The task is to find which of 11 crystals of space group P1 comes to a density of 4.416 g/cm³, allowing 0.080 g/cm³. The candidates are calculated with GFN1-xTB in tblite 0.8.0, one at a time.

For every candidate, the mean atomic mass is already available, as shown below.

```
candidate      mean atomic mass (u)
Si10GeSnC8                     28.4
Al3Ga2InAs3P3                  54.4
AlGa4InAs3P3                   61.5
In4SbAsP2                      89.7
SiGe                           50.4
GaB5AsN5                       22.4
Y2Ga9InN12                     45.3
Al3Ga3AsP5                     43.3
Si8GeSn3                       54.5
Ga4SbAs2P                      72.7
AlGaInP3                       50.7
```

For crystals of space group P1, previous calculations suggest that a higher mean atomic mass usually goes together with a higher density. The search made use of this trend.

Starting with Ga4SbAs2P, the density comes out as 4.875 g/cm³.

The value is too high. The next choice is therefore Si8GeSn3, which has a lower mean atomic mass of 54.5 u, and its result is 3.731 g/cm³.

The last two results give a straight line. The target lies at a mean atomic mass of about 65.4 u. Of the candidates left, AlGa4InAs3P3 is closest (61.5 u). It gives 4.421 g/cm³.

This result is close enough to the target of 4.416 g/cm³, so the search ends with this crystal after three runs.